PBE calculations in the unnamed code, one candidate at a time, are used to find which of 12 films that contain niobium has a density of states near the Fermi level of 0.953 states/eV per atom to within 0.020 states/eV per atom. Earlier calculations give the mean nearest-neighbour distance of each candidate:

| candidate | crystal structure | film | mean nearest-neighbour distance (Å) |
|---|---|---|---|
| Ta3Nb2N5(11-20) | – | 7 Å, Nb at the surface | 2.1541 |
| HfTaNb2N4(11-20) | P3m1 | 6.0 Å | 2.0800 |
| LiZrNbCu(010) | Pmm2 | 15.2 Å | 2.6194 |
| Ta4Nb3Mo11(100) | – | 8 Å, Ta at the surface | 2.6388 |
| Ta2Nb4C3(110) | C2/m | 9.2 Å | 2.1352 |
| ScNbInC(10-10) | P6_3mc | 14.1 Å | 2.3987 |
| Ta3Nb3P2C4(10-10) | – | 8 Å, P at the surface | 2.2605 |
| Nb2AsP(010) | Imm2 | 6.9 Å | 2.5146 |
| TiNbSiGe(010) | Cm | 9.1 Å | 2.5838 |
| HfNbO4(010) | Pmmn | 3.6 Å | 1.9862 |
| TaNbCN(11-20) | R3m | 6.3 Å | 2.0932 |
| Ta4NbC5(100) | C2/m | 18.3 Å | 2.1621 |

The choice of candidates follows a trend seen earlier for films that contain niobium. Those with a larger mean nearest-neighbour distance mostly have a higher density of states near the Fermi level.

The first candidate is Nb2AsP(010). Its density of states near the Fermi level comes out as 0.599 states/eV per atom.

To bring the value up, Ta4Nb3Mo11(100) is chosen for its larger mean nearest-neighbour distance (2.6388 Å). Result: 0.963 states/eV per atom.

This crystal matches the target within the tolerance, which ends the search after two runs.